Which of 12 crystals that contain niobium has a density of states near the Fermi level of 0.402 states/eV per atom, within 0.030 states/eV per atom? We calculate the density of states near the Fermi level with PBE in GPAW, one candidate at a time. For each candidate we already have the mean nearest-neighbour distance from previous calculations:

```
candidate          mean nearest-neighbour distance (Å)
Nb2WCN2 (P3m1)                                  2.2029
TiNb3Ru4 (Cmmm)                                 2.6814
NbMoCN (R3m)                                    2.1422
Zr2NbCN2 (P-3m1)                                2.2687
NbSeO (Cmmm)                                    2.2365
NbVMo (I4mm)                                    2.6964
KScNb2O6 (P4/mmm)                               2.1425
TiNbW2Si4 (Pmm2)                                2.5852
Ti2Ta2NbC5 (C2/m)                               2.1832
TaNb2CO2 (Cm)                                   2.2320
Nb2AlCoS2 (Pm)                                  2.3495
Nb2GeSn (P3m1)                                  2.8413
```

Earlier results for crystals that contain niobium show that those with a larger mean nearest-neighbour distance mostly have a higher density of states near the Fermi level. We use this to guide the choice of the next candidate.

First, we calculate NbVMo. The result is 1.036 states/eV per atom. That is too high. Moving to a smaller mean nearest-neighbour distance, we take KScNb2O6, whose mean nearest-neighbour distance is 2.1425 Å. Its result is 0.503 states/eV per atom. Since the result is above the target, we look for a smaller mean nearest-neighbour distance. NbMoCN, at 2.1422 Å, gives 0.396 states/eV per atom. Since this is close enough to 0.402 states/eV per atom, we have found the crystal and stop here after three runs.